Setting the lattice parameter b of NbSO (Cmmm) by varying the pressure

Sought: the pressure that brings the lattice parameter b of NbSO (Cmmm) to 8.462 Å, within 0.006 Å. Each run uses LDA in SIESTA 5.4.2. The available settings are 0, 3, 6 and 9 GPa. No other setting can be run.

Starting at 9 GPa, the result is 8.381 Å. It is known that pressure usually shortens the lattice parameters. Because the current value is too low, the next run used 3 GPa and obtained 8.463 Å. Since the result is within the tolerance, the search ends.